### Data on Sc4AlN5 (Immm): biaxial strain in the (001) plane and the resulting volume per atom

The volume per atom of Sc4AlN5 (Immm) is to be brought to 11.12 Å³, within 0.04 Å³, by adjusting the biaxial strain in the (001) plane. Each setting is calculated with r2SCAN using VASP. Calculations are available only at the following settings: 0, +1.5, +3 and +4.5 %.

The search begins at 0 %, which gives 10.88 Å³. It is known that stretching a crystal usually gives it more volume. With the current value too low, the next run therefore uses +3 % and returns 11.41 Å³. On a straight line through the two latest runs, the target falls at about +1.4 %. At +1.5 %, the nearest setting, the value is 11.14 Å³. This is within the tolerance, and the search ends after three runs.